The question addressed was at which biaxial strain in the (111) plane the band gap of CaF2 (fluorite) attains 9.432 eV, within 0.009 eV. It was answered by HSE06@PBE calculations performed with GPAW 26.7.0. Prior to these calculations, the structures were relaxed with PBEsol. For this search, computations are limited to the settings -1, 0, +1 and +2 %.

At 0 %, a value of 9.481 eV was obtained in the first run. The first value lies above the target. To establish which way to proceed, a second run was carried out at -1 %. The result was 9.544 eV.

The last two results, joined by a straight line, place the target at about +0.8 %. At +1 %, the nearest setting available, 9.427 eV was obtained. The tolerance is met, and the search is concluded with three runs in total.